Target volume per atom: a search over crystals of three elements

Target: a volume per atom of 10.915 Å³, within 0.400 Å³, among 10 crystals of three elements. Candidates are computed one by one using r2SCAN in VASP. Listed below is the mean atomic mass of each candidate, already known:

| candidate | structure | mean atomic mass (u) |
|---|---|---|
| FePd2Pt | Heusler | 115.9 |
| RbWO3 | cubic perovskite | 63.5 |
| ZrFeCo | Imma | 68.7 |
| BaAg2S2 | P-3m1 | 83.4 |
| ZrTi3O8 | Immm | 30.2 |
| TiTaCo6 | P4/mmm | 72.8 |
| TaSbC2 | P6_3mc | 81.7 |
| Pr2SeO2 | P-3m1 | 78.6 |
| LaNbO4 | P-4m2 | 49.3 |
| Si8Ge3Sn | C2 | 46.8 |

Following earlier results for crystals of three elements, in which a higher mean atomic mass mostly came with a larger volume per atom, the choice is made accordingly.

1. Starting with FePd2Pt, the volume per atom comes out as 14.769 Å³.
2. Too high. Next is BaAg2S2, with the lower mean atomic mass of 83.4 u, giving 24.269 Å³.
3. The result for BaAg2S2 moved away from the target, against the rule of thumb, so the mean atomic mass is not all that counts. The search continues. Since the value is too high, we pick ZrTi3O8 with its lower mean atomic mass (30.2 u) and obtain 11.050 Å³.

That matches 10.915 Å³ within tolerance, and this crystal is the one looked for, found after three runs.